Search for the strain along [001] under uniaxial stress that yields a specified mean nearest-neighbour distance in Ba2TiSnO6 (P4/mmm)

The aim is to identify the strain along [001] under uniaxial stress for which the mean nearest-neighbour distance of Ba2TiSnO6 (P4/mmm) equals 2.200 Å to within 0.001 Å. This is addressed by calculations with UPET 0.3.1 at the PET-OMat-S level. The set of settings for which runs are possible is limited to -0.75, 0, +0.75 and +1.5 %.

The search is started at 0 %, which yields 2.193 Å. It is known that stretching a crystal usually moves its atoms apart. With the value so far too low, +1.5 % was therefore calculated next, giving 2.199 Å. The target value, 2.200 Å, is thus reached within the tolerance, and the search was stopped.